Finding the biaxial strain in the (0001) plane at which the mean nearest-neighbour distance of Pb5Se2S3 (R-3m) is 2.9959 Å, within 0.0020 Å, took several PBEsol calculations in VASP, which I describe below. The settings open to us are 0, +1.5, +3 and +4.5 %, and no other values can be run.

The first run, at 0 %, gave 2.9821 Å.

The value so far was too low, and since stretching a crystal usually moves its atoms apart, the next setting had to lie on the side that corrects this. I chose +3 %, which gave 3.0095 Å.

A linear estimate from the last two runs gives roughly +1.5 %, and since +1.5 % is the nearest available setting, I ran that and obtained 2.9960 Å.

Since this lies within the tolerance, the search was complete after three runs.

Below is the full list of those runs, kept in the order in which they were made.

<table>
<tr><th>strain (%)</th><th>mean nearest-neighbour distance (Å)</th></tr>
<tr><td>0</td><td>2.9821</td></tr>
<tr><td>3</td><td>3.0095</td></tr>
<tr><td>1.5</td><td>2.9960</td></tr>
</table>